## Shear modulus across crystals that contain indium: looking for a match to the target

This entry follows a search among 15 crystals that contain indium for a shear modulus of 32 GPa, to within 4 GPa. Each candidate was calculated in turn with PET-OMat-S in UPET.

For reference, here is the mean nearest-neighbour distance of every candidate, taken from previous calculations.

```
candidate     structure  mean nearest-neighbour distance (Å)
GaIn2P3          Cmc2_1                                2.450
ScAl2InN4          R-3m                                2.140
InCo3PbS2          R-3m                                2.321
Al3InAs2P2           Pm                                2.427
Sc2AlInN4          P2/m                                2.195
Y2Al4GaInN8        C2/m                                2.121
AlIn3Bi2As2          Cm                                2.669
AlGa2InSb4         Amm2                                2.716
InTlTe2          I4/mcm                                3.059
ScGaIn3N5           R3m                                2.103
In5Cu3               Pm                                2.686
Al2GaIn3N6         P31m                                1.976
AlGaIn4As2P4       C222                                2.513
InNi4Ge           P-6m2                                2.438
Mg10InPb          P-62m                                3.192
```

The choice is guided by earlier results for crystals that contain indium. In these, crystals with a larger mean nearest-neighbour distance mostly have a lower shear modulus.

First in line is InTlTe2. Its shear modulus is 8 GPa. Too low, so we looked for a smaller mean nearest-neighbour distance. The choice is AlGa2InSb4, whose mean nearest-neighbour distance is 2.716 Å, and the result is 24 GPa. A straight line through the last two results puts the target at a mean nearest-neighbour distance of about 2.545 Å. Of the crystals left, AlGaIn4As2P4 comes nearest (2.513 Å), and it gives 33 GPa. The search is finished: this is the crystal that was sought, found after three runs.